This memo reports a search among 10 crystals that contain tellurium for one with a band gap of 0.5 eV, to within 0.1 eV. Candidates are calculated one after another with r2SCAN using the unnamed plane-wave code. Known values of the formation energy, from earlier calculations, are as follows.

```
candidate	formation energy (eV/atom)
Sn6Te5Se (C2/m)	-0.280
Cd6TeSe3S2 (P2)	-0.643
GeSn2Te2Se2 (C2/m)	-0.189
Fe2TeSe3 (Pm)	-0.210
Cd4TeS3 (P-43m)	-0.729
InCuTe2 (P-4m2)	-0.363
Mg2ZnHgTe2S2 (Fmm2)	-0.879
MgZn2Te3 (P6_3mc)	-0.707
Ga2Ag2TeSe3 (C2)	-0.483
Pb3Te2Se (P3m1)	-0.377
```

For crystals that contain tellurium, earlier results link a higher formation energy to a smaller band gap in most cases. The choice of candidates follows that trend. The first candidate is Pb3Te2Se, and its band gap comes out as 0.9 eV. With the result too high, the search moves to Fe2TeSe3, whose formation energy is -0.210 eV/atom, a higher value. It yields 0.5 eV. The crystal meets the requirement, so no further candidates are checked. Total: two runs.